# Finding the biaxial strain in the (0001) plane that gives NaInSe2 (R-3m) the volume per atom we want

Which biaxial strain in the (0001) plane gives NaInSe2 (R-3m) a volume per atom of 24.555 Å³, to within 0.070 Å³? We find out by calculating with PBEsol in Quantum ESPRESSO 7.5. Here the calculations cover 0, +1.2, +2.4 and +3.6 % and no other settings.

At 0 %, our first calculation gives 23.713 Å³.
Right now we are too low. Here the physics helps: stretching a crystal usually gives it more volume. That points us to +1.2 %, which gives 24.071 Å³.
We take a linear estimate through the last two runs: about +2.8 %. The nearest available setting, +2.4 %, gives 24.420 Å³.
The last step helps but doesn't reach the target, so we continue to +3.6 %. That gives 24.759 Å³.
We end up stuck between +2.4 % and +3.6 %. They are neighbours, and 24.555 Å³ lies between their results, yet neither is within the tolerance. +2.4 % comes closest with 24.420 Å³. A straight line between the two puts the target at roughly +2.9 %.

This table collects the runs described above, in the order we did them.

\begin{tabular}{lr}
\hline
strain (\%) & volume per atom (Å³) \\
\hline
0 & 23.713 \\
1.2 & 24.071 \\
2.4 & 24.420 \\
3.6 & 24.759 \\
\hline
\end{tabular}